At what biaxial strain in the (010) plane does the strain normal to the plane of GeSnO4 (Cmmm) come to -0.5 %, within 0.1 %? To answer this, we ran calculations with rigid-ion Morse in LAMMPS at a sequence of settings. Our runs are restricted to -3, -1.5, +1.5 and +3 %, which means any answer must come from among these points.

We began at -3 % and obtained 1.2 %.

The value obtained so far was too high, and since a crystal that is stretched in a plane usually gets thinner across it, the search moved to +1.5 %, which gave -0.5 %.

That is close enough to the target of -0.5 %, and no further runs were needed.